This report covers a search among 14 crystals that contain hafnium for a maximum zone-centre phonon frequency without LO shift of 668 cm⁻¹ within 20 cm⁻¹. Each candidate is calculated separately with PET-OMAD-S in UPET. For guidance, the mean atomic mass of each candidate is known and tabulated here.

```
candidate	mean atomic mass (u)
Hf2Si (I4/mcm)	128
Hf2Hg (I4/mmm)	186
Sr2HfO4 (I4/mmm)	60
HfNb3Si2C6 (P3m1)	49
HfTe2 (CdI2 type)	145
Zr3Hf2C2N3 (Immm)	70
Hf4Ta5MoSi6 (P3)	118
BaSrHf2S6 (P-6m2)	77
HfS2 (Fd-3m)	81
HfPtRuSi2 (I-4m2)	106
Zr5HfC3N3 (Cm)	59
HfWCN (P3m1)	97
HfSi2 (Cmcm)	78
HfCuAgHgS4 (I-4)	85
```

For crystals that contain hafnium, earlier results link a higher mean atomic mass to a mostly lower maximum zone-centre phonon frequency without LO shift. The next candidate is chosen on that basis.

The first candidate is BaSrHf2S6. Its maximum zone-centre phonon frequency without LO shift comes out as 366 cm⁻¹. Since the result is below target, HfNb3Si2C6 is chosen for its lower mean atomic mass of 49 u. It gives 828 cm⁻¹. A straight line through the last two results puts the target at a mean atomic mass of about 59 u. Of the remaining candidates, Zr5HfC3N3 (59 u) is nearest. It gives 638 cm⁻¹. Status after three runs: no crystal found. The results and the search rule place the mean atomic mass of the wanted crystal between 49 u and 59 u, and no remaining candidate has a mean atomic mass there. Closest so far: Zr5HfC3N3, with 638 cm⁻¹.